The goal: among 8 crystals of three elements, find an effective hole mass of 1.77 mₑ. Within 0.05 mₑ is fine. The effective hole mass comes from LDA+SOC, run in GPAW 26.7.0, candidate by candidate. The structures weren't relaxed with the same method. That was done beforehand with r2SCAN. Here is what earlier calculations give for the band gap of each candidate.

```
candidate        band gap (eV)
Na3BS3 (C2/c)            2.380
CsGeI3 (R3m)             0.780
KGeI3 (R3m)              0.902
InBN2 (P-4m2)            0.815
KSnP (P6_3mc)            0.662
Al2TeSe4 (I4/m)          1.264
Na3BSe3 (C2/c)           1.915
Ga2AsP (Pmn2_1)          0.856
```

For crystals of three elements, a larger band gap mostly goes with a larger effective hole mass. That is what earlier results show. So it guides our choice.

First candidate: InBN2. Result: 0.31 mₑ. That's below the target. We go for a larger band gap: Na3BS3, with 2.380 eV. Result: 1.78 mₑ. That is within the tolerance of the target. So we have found it, after two runs.